Adjusting the minimum direct gap of Al2CuAuSe4 (I-4) by pressure

Calculations with PBEsol in GPAW 26.7.0 are carried out at several settings of pressure in order to determine where the minimum direct gap of Al2CuAuSe4 (I-4) reaches 0.598 eV, within 0.010 eV. Prior to these calculations, all structures were relaxed with HSE06. The set of admissible settings is restricted to 0, 1, 2 and 4 GPa.

The first run, at 0 GPa, gives 0.469 eV.

With the first run placed at the limit of the range and its value below the target, the choice of direction is fixed. The workflow proceeds to 2 GPa, for which the result is 0.596 eV.

This result is within the tolerance, and the search ends after two runs.